**Al2GaSb3 (P3m1): solving for the pressure that yields a given density**

At what pressure does Al2GaSb3 (P3m1) reach a density of 4.81 g/cm³, to within 0.02 g/cm³? To find out, we run PET-OMat-S calculations in UPET at several settings. The set of settings that can be run is fixed to 0, 1, 2, 3 and 4 GPa.

The first run, at 0 GPa, gives 4.49 g/cm³. Running 1 GPa next gives 4.58 g/cm³. This setting was chosen because the value was too low and pressure raises the density. The last two results, joined by a straight line, point to about 3.6 GPa. Running at the nearest available setting, 4 GPa, gives 4.82 g/cm³. That is close enough to 4.81 g/cm³, and the search ends after three runs.